The question for W3MoO12 (P4) is at which biaxial strain in the (001) plane its mean nearest-neighbour distance reaches 1.8287 Å, within 0.0005 Å. I am answering it with PBE calculations in VASP 6.6.1. I have set up calculations at -3, -2, -1 and 0 % only. Settings between these values are not possible.

My first calculation was at -2 %. The result is 1.8254 Å. The value so far was too low. Since stretching a crystal usually moves its atoms apart, I moved to 0 %, on the side this points to, and obtained 1.8312 Å.

From a straight line through the two most recent points, the target should be near -0.9 %. Running at -1 %, the closest available setting, gives 1.8286 Å. With that, the target of 1.8287 Å is met within the tolerance, after three runs in total.